The task is to find, among 11 crystals of two elements, a crystal with a Debye temperature of 309.51 K within 30.00 K. We calculate one candidate after another with Tersoff, using LAMMPS. Before the search, we collect the known mean atomic mass of every candidate in a table.

| candidate | structure | mean atomic mass (u) |
|---|---|---|
| GaAs | zinc blende | 72 |
| Si9Ge | Imm2 | 33 |
| SiGe7 | P-43m | 67 |
| SiGe | Pmm2 | 50 |
| Si5Ge9 | R3m | 57 |
| GaAs | wurtzite | 72 |
| Si3Ge5 | P-43m | 56 |
| SiC | P6_3mc | 20 |
| ZnO | wurtzite | 41 |
| SiC | zinc blende | 20 |
| SiGe | P-6m2 | 50 |

Among crystals of two elements, a higher mean atomic mass mostly goes with a lower Debye temperature, according to earlier results. This guides which candidate I pick next. We start with ZnO, whose Debye temperature comes out at 423.58 K. With the result above the target, we turn to a higher mean atomic mass. The candidate SiGe (P-6m2) has a mean atomic mass of 50 u and gives 447.52 K. Instead of approaching the target, the result for SiGe (P-6m2) moves away from it. So the mean atomic mass is only part of the picture, and we carry on. Since the last value is too high, the next candidate is Si5Ge9, with a higher mean atomic mass of 57 u. We obtain 427.31 K. This is above the target, so we pick a crystal with a higher mean atomic mass next: GaAs (zinc blende), with a mean atomic mass of 72 u. It gives 316.09 K. The search stops here, after four runs, because this crystal meets the target closely enough.